Among 13 crystals that contain bismuth, the aim is to find one whose band gap is 1.91 eV, within 0.08 eV. Each candidate is calculated in turn with r2SCAN+D4 using VASP. The candidates and their formation energy, as found in earlier calculations, are as follows.

```
candidate,formation energy (eV/atom)
InBiTe3 (R3m),-0.320
BiSeCl (Pnma),-0.800
Bi2Te3 (R-3m),-0.270
Bi2Sb2Te3Se3 (C2/m),-0.276
AlGa3BiAs3 (Amm2),-0.307
BiS2 (P6_3/mmc),0.003
LiBiO2 (P4mm),-1.595
Bi4Se3SCl4 (Pm),-0.808
BiSbS3 (R3m),-0.380
BiSb3Te6 (Pm),-0.169
Bi4SeS3Cl4 (Pm),-0.828
BiS2 (Pa-3),-0.093
BiSbBr2O2 (Imma),-1.326
```

Among crystals that contain bismuth, a higher formation energy has mostly gone with a smaller band gap in earlier results, and the search uses this as a guide. The calculation for BiSbS3, the first candidate, gives 0.82 eV. The result is below the target. The next candidate, Bi4SeS3Cl4, has a lower formation energy of −0.828 eV/atom and gives 2.13 eV. A linear estimate places the target at a formation energy of about −0.753 eV/atom. The nearest candidate still available is BiSeCl, with −0.800 eV/atom, and its result is 1.97 eV. That matches the target of 1.91 eV, and the search stops with this crystal.